Calculations with rigid-ion Morse in LAMMPS are used to determine the biaxial strain in the (100) plane at which the volume per atom of Zr2SiGeO8 (I-4) equals 10.139 Å³, within 0.030 Å³. It is assumed that runs are possible at -2, -1, 0, +1 and +2 % and at no other settings.

The search is begun at 0 %, where 10.248 Å³ is found. The next setting is fixed by the observation that stretching a crystal usually gives it more volume. As the present value is too high, the run is made at −1 %. It gives 10.118 Å³. This meets the target: at −1 %, the value is 10.118 Å³. Interpolation between the calculated points places exactly 10.139 Å³ at roughly −0.84 %.